Using PET-MAD-S 1.6 in UPET, I searched for the strain along [11-20] under uniaxial stress that brings the volume per atom of Pd3Pb2S2 (R-3m) to 20.94 Å³, within 0.01 Å³. Runs can be done at -2, -1, 0, +1 and +2 % and at no other setting.

The search began at −1 %, with a result of 20.81 Å³. The current value is too low. Stretching a crystal usually gives it more volume, so I chose +1 % as the next setting. It gave 20.95 Å³. Since this lies within the tolerance, no further runs were needed. The search took two runs in total. By interpolating between the runs, I place the exact target of 20.94 Å³ at about +0.86 %.